## Searching crystals that contain gold for a crystal with the density I need

Out of 11 crystals that contain gold, which one has a density of 14.114 g/cm³ within 0.300 g/cm³? Candidates are calculated one at a time with PET-OMAD-S in UPET to answer this.

The mean atomic mass, known beforehand for all candidates, is given in the table below.

\begin{tabular}{lr}
\hline
candidate & mean atomic mass (u) \\
\hline
AuPb2 (I4/mcm) & 203.8 \\
AgAu2Sn (Cmcm) & 155.1 \\
InAgAu2 (P3m1) & 154.2 \\
SrAuSi3 (I4mm) & 73.8 \\
Nb3Au5 (Im-3m) & 157.9 \\
In3Ag3AuSb (Pmm2) & 123.3 \\
AuSb2 (fluorite) & 146.8 \\
Li3AuS2 (Ibam) & 47.0 \\
BeAu (CsCl type) & 103.0 \\
Ca4Au2PbBi (R-3m) & 121.3 \\
Zn2CuAu (Heusler) & 97.8 \\
\hline
\end{tabular}

For crystals that contain gold, earlier results show that the density is mostly higher where the mean atomic mass is higher, so the search follows that trend.

The first candidate is BeAu, and its density comes out at 13.610 g/cm³.

As the result lies below the target, the search continues with Ca4Au2PbBi, where the mean atomic mass is higher at 121.3 u, and obtains 7.726 g/cm³.

For Ca4Au2PbBi the value went the wrong way despite the rule of thumb, which shows that the mean atomic mass alone does not decide the outcome. Even so, the search goes on. As the result lies below the target, the search continues with Nb3Au5, where the mean atomic mass is higher at 157.9 u, and obtains 15.102 g/cm³.

A straight line through the last two results puts the target at a mean atomic mass of about 153.0 u. Of the remaining candidates, InAgAu2 comes closest at 154.2 u, and it gives 14.083 g/cm³.

This crystal fits the requirement, so no further candidates need to be checked.